Question: which of 10 crystals that contain hafnium has a maximum zone-centre phonon frequency without LO shift of 860.1 cm⁻¹, within 20.0 cm⁻¹? The maximum zone-centre phonon frequency without LO shift is calculated for one candidate at a time with MACE-MPA-0 in MACE.

Known values of the mean nearest-neighbour distance, from earlier calculations, are as follows.

| candidate | structure | mean nearest-neighbour distance (Å) |
|---|---|---|
| ZrHfTi2N4 | Pmmm | 2.20 |
| HfSiSn2O8 | Pm | 1.95 |
| HfSi2CO8 | P3 | 1.55 |
| HfNbNi6 | P-6m2 | 2.53 |
| ZrHf2NbO8 | C222 | 2.07 |
| Hf3V2 | P3m1 | 2.81 |
| La2HfTe2N2 | P-6m2 | 2.58 |
| La2HfSe2N2 | P-6m2 | 2.53 |
| CsScHf2O6 | P4/mmm | 2.20 |
| Hf3Si3N8 | Imm2 | 1.81 |

Among crystals that contain hafnium, a larger mean nearest-neighbour distance has mostly gone with a lower maximum zone-centre phonon frequency without LO shift in earlier results, and the search uses this as a guide. A first calculation for HfNbNi6 returns 230.6 cm⁻¹. That is too low, so a crystal with a smaller mean nearest-neighbour distance is next: Hf3Si3N8, with a mean nearest-neighbour distance of 1.81 Å. It gives 867.7 cm⁻¹. Target of 860.1 cm⁻¹ met. This crystal is the one the search was after.